### Finding the biaxial strain in the (010) plane that gives BN (Fmm2) a target band gap

Runs with LDA in VASP are used to find the biaxial strain in the (010) plane at which the band gap of BN (Fmm2) equals 2.93 eV within 0.01 eV. Calculations are available only at the following settings: 0, +1.5, +3 and +4.5 %.

The search begins at 0 %, with a result of 3.21 eV. Starting at an extreme setting gave a value above the target. The remaining candidates therefore all lie on one side, and +3 % is tried next. The result is 3.03 eV. The last two runs, joined by a straight line, point to about +4.7 %. The run at +4.5 %, the nearest setting, gives 2.94 eV. This lies within the tolerance of the target, so the search ends after three runs.